Which of 14 crystals of space group Imm2 that contain tin has a transverse speed of sound of 2.359 km/s, to within 0.060 km/s? To answer this, candidates are calculated one after another with GFN1-xTB, using tblite 0.8.0. Earlier calculations give the following values of the volume per atom for the candidates.

<table>
<tr><th>candidate</th><th>volume per atom (Å³)</th></tr>
<tr><td>Ge7Sn3</td><td>26.5</td></tr>
<tr><td>Si4Ge5Sn</td><td>23.9</td></tr>
<tr><td>Si7GeSn2</td><td>24.0</td></tr>
<tr><td>Si4SnC5</td><td>11.6</td></tr>
<tr><td>SiGe2Sn3</td><td>28.1</td></tr>
<tr><td>Ge9Sn</td><td>25.0</td></tr>
<tr><td>Si3Ge5Sn2</td><td>24.8</td></tr>
<tr><td>Si3GeSn2</td><td>25.5</td></tr>
<tr><td>SiGeSn2</td><td>27.8</td></tr>
<tr><td>Si3Ge2Sn</td><td>24.2</td></tr>
<tr><td>Si5Sn</td><td>23.3</td></tr>
<tr><td>Si2Ge3Sn</td><td>24.6</td></tr>
<tr><td>Si2Ge7Sn</td><td>24.5</td></tr>
<tr><td>SiGe7Sn2</td><td>25.4</td></tr>
</table>

For crystals of space group Imm2 that contain tin, a larger volume per atom has mostly been accompanied by a lower transverse speed of sound in earlier results. This relation is used to direct the search. The first candidate is Si2Ge7Sn, whose transverse speed of sound comes out as 2.718 km/s. Because the result is too high, a candidate with a larger volume per atom followed, namely Si3GeSn2 with 25.5 Å³. The calculated value is 2.393 km/s. This identifies the crystal sought, and no further candidates need to be examined.